CoSi2 (fluorite): choosing the biaxial strain in the (001) plane to reach a target maximum zone-centre phonon frequency without LO shift

We want to find the biaxial strain in the (001) plane at which CoSi2 (fluorite) has a maximum zone-centre phonon frequency without LO shift of 413.7 cm⁻¹, give or take 3.0 cm⁻¹. The runs use AM05 in SIESTA. For this question the available settings are -4.5, -3, -1.5 and 0 %. Intermediate values cannot be run.

The search begins at -1.5 %, with a result of 375.6 cm⁻¹. This is too low, and one run does not tell us which way to go, so a second run is made at 0 %. It gives 355.7 cm⁻¹. A straight line through the last two runs reaches the target at about -4.4 %. The nearest available setting is -4.5 %, which gives 414.3 cm⁻¹. The result lies within the tolerance, which completes the search after three runs.